Finding a crystal with a given density among crystals that contain iron

We have 11 crystals that contain iron. We want one with a density of 10.741 g/cm³, give or take 0.300 g/cm³. Each candidate is calculated separately with MACE-MPA-0 in MACE. Each candidate comes with a known mean atomic mass. The table shows these values.

| candidate | mean atomic mass (u) |
|---|---|
| La4Mn3FeSi4 (Pmm2) | 74.05 |
| Fe3CoNi8 (Pmmm) | 58.00 |
| FeCo (Pmm2) | 57.39 |
| MnFe2CoNi2Pt2 (C2/m) | 91.64 |
| Rb4FeSbCl12 (P4/mmm) | 52.49 |
| Fe6Co5Ni (Pmmm) | 57.37 |
| FeCu7 (Fm-3m) | 62.58 |
| MnGa4FeO8 (F-43m) | 36.98 |
| Fe4Pt (R-3m) | 83.69 |
| FeIrBi2O6 (P4mm) | 76.20 |
| Fe5Pt2Os (Cmmm) | 107.45 |

We can lean on earlier results for crystals that contain iron. In those, the density is mostly higher where the mean atomic mass is higher. So we pick candidates with that in mind.

1. We start with FeCo. The result is 8.217 g/cm³.
2. Too low. We move to La4Mn3FeSi4, whose mean atomic mass is higher at 74.05 u. That gives 5.925 g/cm³.
3. That is a step back. La4Mn3FeSi4 moved away from the target, against the trend. So the mean atomic mass alone does not decide it. We fell short. So we pick MnFe2CoNi2Pt2, which has a higher mean atomic mass of 91.64 u. The result is 11.738 g/cm³.
4. Draw a straight line through the last two results. It puts the target at a mean atomic mass of about 88.62 u. Of the crystals left, Fe4Pt comes nearest, at 83.69 u. It gives 10.782 g/cm³.

This is close enough to 10.741 g/cm³. So this crystal is the one we wanted.